Among 12 crystals that contain silicon, we look for one whose phonon-limited resistivity at 300 K equals 20.65 μΩ cm within 1.00 μΩ cm. The unnamed code calculates the phonon-limited resistivity at 300 K at the r2SCAN level for one candidate at a time. We already know the Drude plasma energy of each candidate from earlier calculations, listed here.

```
candidate,structure,Drude plasma energy (eV)
SrSi2,CdI2 type,2.93
Ta3WSi2,Fmm2,3.98
CaSi2,CdI2 type,2.96
HfMoSi,Ima2,2.35
CoPtSi,half-Heusler,6.30
ScTiSi,P4/nmm,2.65
LaSi2,I4_1/amd,4.97
TiWSi4,F222,3.32
Ni2SiGe,Pmm2,5.34
Nb2PtSi2,Immm,3.52
TaNbSi,P3m1,4.71
TiTaSi3Ge,C2,4.31
```

Earlier results for crystals that contain silicon show that a higher Drude plasma energy mostly goes with a lower phonon-limited resistivity at 300 K. This guides the choice of the next candidate.

First, CoPtSi yields 3.98 μΩ cm. To raise the value, we pick a crystal with a lower Drude plasma energy, LaSi2 at 4.97 eV. It gives 20.96 μΩ cm. LaSi2 lands at 20.96 μΩ cm, within tolerance, and ends the search after two runs.